Using GPAW with LDA, we vary the number of layers for GeS (Pnma) until its minimum direct gap comes to 1.33 eV, within 0.02 eV. All crystals entered the calculations in structures previously relaxed with rev-vdW-DF2. Only the settings 1, 2, 3 and 4 layers can be computed, and the search is restricted to them.

A first run at 1 layer yields 1.77 eV.

Run one was made at the edge of the available settings. Its value was too high, which leaves settings on one side only. Setting 2 layers comes next and gives 1.45 eV.

The value moved toward the target without reaching it. At 3 layers, further on, the result is 1.34 eV.

This is within the tolerance, so the search stops here.